The task is to find, among 9 crystals that contain mercury, a crystal whose effective hole mass is 0.268 mₑ within 0.010 mₑ. I run GLLB-SC in GPAW for one candidate after another. Before these calculations, I relaxed the crystal structures with a different method, PBE. The table below lists the band gap of each candidate, taken from earlier calculations.

| candidate | structure | band gap (eV) |
|---|---|---|
| Mg2CdHgTe4 | Cm | 1.79 |
| MgHgS2 | R3m | 1.76 |
| Zn7HgS8 | Pm | 2.59 |
| MgCd2HgTe4 | Cm | 1.30 |
| CaCdHg6S8 | P-42m | 0.95 |
| Mg3Zn2CdHg2Te8 | C2 | 1.81 |
| ZnCdHgTe3 | P3m1 | 0.40 |
| MgHg3SeS3 | Pm | 0.72 |
| Cu2HgI4 | I-42m | 1.69 |

Among crystals that contain mercury, earlier results show that a larger band gap mostly comes with a larger effective hole mass. So I use the band gap to decide which candidate to try.

I begin the search with MgHg3SeS3 and obtain 0.219 mₑ.

Too low. The next candidate should have a larger band gap, so I pick CaCdHg6S8 (0.95 eV), which gives 0.272 mₑ.

It matches the target of 0.268 mₑ within the tolerance, so this is the crystal I was looking for.